Among 10 crystals of space group I-4m2 that contain carbon, which one comes to a formation energy of 0.46 eV/atom, within 0.05 eV/atom? To find out, r2SCAN calculations are run in the unnamed code, one crystal at a time. The table below collects the volume per atom for every candidate, as found in earlier calculations.

| candidate | volume per atom (Å³) |
|---|---|
| TiTaNb2C4 | 11.0 |
| HfTaNb2C4 | 11.5 |
| TiTa2NbC4 | 10.9 |
| Ti4CN2 | 11.0 |
| Ta2Ge2SnC | 21.5 |
| Si4SnC5 | 11.3 |
| Si4GeC5 | 10.6 |
| Si12SnC3 | 16.8 |
| ZrZnAgC2 | 18.9 |
| Si2Ge2SnC | 19.1 |

The choice is guided by a trend seen earlier for crystals of space group I-4m2 that contain carbon. Those with a larger volume per atom mostly show a higher formation energy.

For Si4SnC5, the first candidate, the result is -0.07 eV/atom.

Below the target. Next is Si12SnC3, with a volume per atom of 16.8 Å³, which is larger. The calculation gives 0.35 eV/atom.

From the last two results, a straight line meets the target at a volume per atom of roughly 18.2 Å³. Among those left, ZrZnAgC2 is nearest with 18.9 Å³, and its result is 0.43 eV/atom.

That matches the target 0.46 eV/atom within the tolerance, and the search ends after three runs.